The task is to find, among 11 crystals of space group Pm-3n, a crystal with an elastic constant C44 of 73.87 GPa, to within 3.00 GPa. Each candidate is calculated separately with MACE-MPA-0 in MACE 0.3.16.

For every candidate, the mean nearest-neighbour distance is already known from earlier calculations. Here they are.

| candidate | mean nearest-neighbour distance (Å) |
|---|---|
| Hf3Pt | 2.7796 |
| NiMo3 | 2.5200 |
| TcW3 | 2.5611 |
| TiMo3 | 2.5865 |
| MnW3 | 2.5295 |
| Mn3Si | 2.2980 |
| Nb3In | 2.7430 |
| Nb3Pt | 2.6738 |
| Nb3Cd | 2.7243 |
| TaNb3 | 2.7314 |
| NbMo3 | 2.6468 |

In earlier results for crystals of space group Pm-3n, crystals with a larger mean nearest-neighbour distance mostly show a lower elastic constant C44. The choice of candidate follows this trend.

Our first calculation is for Nb3In. The elastic constant C44 is 56.82 GPa. That is too low, so next we pick a crystal with a smaller mean nearest-neighbour distance: NbMo3, at 2.6468 Å. It gives 9.72 GPa. With NbMo3 we moved away from the target, not toward it. The mean nearest-neighbour distance is a guide, not a rule, so the search continues. We are below the target, so the next crystal should have a smaller mean nearest-neighbour distance. NiMo3 fits, with 2.5200 Å, and gives 74.61 GPa. We are now within the tolerance, so this is the crystal the search was meant to find.